Which of 14 films with (100) faces that contain silicon has a density of states near the Fermi level of 0.755 states/eV per atom, within 0.040 states/eV per atom? To find out, I calculated the density of states near the Fermi level of the candidates one at a time with LDA in GPAW 26.7.0.

For each candidate, the mean nearest-neighbour distance has been calculated previously and is given in the following table.

```
candidate	crystal structure	film	mean nearest-neighbour distance (Å)
TaW3Si3Ge2(100)	–	12 Å, Ta at the surface	2.53
MoSiGe(100)	Pmn2_1	5.0 Å	2.49
SrCaSi2(100)	–	9 Å, Ca at the surface	2.75
W3Si4Ge2(100)	C2/m	11.8 Å	2.51
SrScSi2(100)	–	9 Å, Sc at the surface	2.70
SrZrSi2(100)	–	9 Å, Zr at the surface	2.68
ZrPt4Si2Ge(100)	–	7 Å, Zr at the surface	2.43
Pt2SiGe(100)	Pmn2_1	7.2 Å	2.39
PtW3Si3Ge2(100)	–	12 Å, Pt at the surface	2.50
NaAlSi(100)	P4/nmm	10.2 Å	2.67
Pt4Si2GePb(100)	–	7 Å, Pb at the surface	2.42
VW3Si3Ge2(100)	–	12 Å, V at the surface	2.49
Si3Ge2C(100)	I-4m2	7.2 Å	2.12
SrSi(100)	Cmcm	7.1 Å	2.80
```

To choose the next candidate, I relied on earlier results for films with (100) faces that contain silicon: those with a larger mean nearest-neighbour distance mostly show a higher density of states near the Fermi level.

For Pt4Si2GePb(100), the first candidate, the result was 0.389 states/eV per atom. This value is too low. A larger mean nearest-neighbour distance was called for, so I chose NaAlSi(100), at 2.67 Å, which gave 0.170 states/eV per atom. With NaAlSi(100) the result moved the wrong way, contrary to expectation from the mean nearest-neighbour distance. Other factors evidently play a part, and I carried on with the search. To bring the value up, the next crystal needed a larger mean nearest-neighbour distance. I took SrSi(100), with 2.80 Å, and the result was 0.757 states/eV per atom. That result identifies the crystal I was looking for, and no further candidates were examined.